The aim is to find the pressure at which the elastic constant C11 of CdF2 (fluorite) reaches 221 GPa, within 5 GPa. Calculations with PET-OMAD-S in UPET are used. Only the settings 0, 2.5, 5 and 10 GPa are accessible to the calculations.

Starting at 0 GPa, the result is 175 GPa. With the value of the first run too low at the extreme setting, the search can proceed in one direction only. It continues with 5 GPa, giving 206 GPa. The direction was right, the step too short. A run further on, at 10 GPa, gives 231 GPa. No available setting reaches the target of 221 GPa within tolerance. The results for the neighbouring settings 5 GPa and 10 GPa bracket it, but neither is close enough. The closest is 10 GPa, with 231 GPa, and a straight line between the two results reaches the target at about 8.0 GPa.